# Progress on screening crystals that contain tin by mean nearest-neighbour distance

The task is to pick out, from 12 crystals that contain tin, one with a mean nearest-neighbour distance of 2.237 Å within 0.020 Å. The candidates are calculated singly with rigid-ion Morse in LAMMPS.

Here is the mean atomic mass of each candidate, which we already know:

| candidate | structure | mean atomic mass (u) |
|---|---|---|
| Ba2SrZrSn2O9 | P3m1 | 55.66 |
| Ba2ZrSnO6 | I4/m | 58.06 |
| Mg2SiGeSn2O10 | Cm | 34.17 |
| SnSiO4 | F222 | 35.13 |
| Al2SiSnO7 | Cm | 28.43 |
| Si2GeSn3O12 | P2 | 37.61 |
| Zn2GeSnO6 | Ima2 | 41.81 |
| Ti2GeSnO8 | Pmmm | 34.59 |
| SiGeSnO6 | P2 | 35.05 |
| Ba3Ti2SnO9 | P4/mmm | 51.36 |
| BaSrTiSnO6 | P4/mmm | 48.75 |
| BaSr2MgSn2O8 | P-3m1 | 50.16 |

We lean on earlier results for crystals that contain tin, in which a higher mean atomic mass mostly goes together with a larger mean nearest-neighbour distance.

Starting with Mg2SiGeSn2O10, we get a mean nearest-neighbour distance of 1.870 Å. The result is below the target, so the next pick has a higher mean atomic mass. That is BaSr2MgSn2O8, with 50.16 u, and it gives 2.057 Å. To bring the value up to the target, we chose a crystal with a higher mean atomic mass, namely Ba2ZrSnO6 at 58.06 u. The result is 2.240 Å. This crystal meets the target of 2.237 Å, which completes the search.